## LaFe2AsN (Cmcm): mean nearest-neighbour distance controlled by biaxial strain in the (100) plane

Question: at which biaxial strain in the (100) plane does the mean nearest-neighbour distance of LaFe2AsN (Cmcm) reach 2.091 Å, within 0.002 Å? Calculations with MACE-MPA-0 in MACE 0.3.16 answer it. Only the settings -1, 0, +1 and +2 % are available for runs.

Starting at 0 %, the result is 2.105 Å. -1 % is chosen next, because the value is too high and stretching a crystal usually moves its atoms apart. It gives 2.092 Å. This matches the target of 2.091 Å within the tolerance, so the search ends after two runs.